### Which thickness of a hydrogen-capped film with (110) faces gives SiGe (zinc blende) the wanted minimum direct gap

Aim: find the thickness of a hydrogen-capped film with (110) faces at which SiGe (zinc blende) has a minimum direct gap of 0.925 eV, within 0.030 eV. Calculations with PBE in CP2K. The calculations can be done at 4, 9.9, 15.9 and 21.8 Å and at no other settings.

Run 1, at 21.8 Å, gives 0.830 eV. The starting setting was the end of the available range, and its value was too low. The search can move in one direction only. Next: 9.9 Å, giving 1.105 eV. The results at 9.9 Å and 21.8 Å enclose the target. At 15.9 Å, in between, the value is 0.908 eV. The target was 0.925 eV, and this result is within tolerance. Done.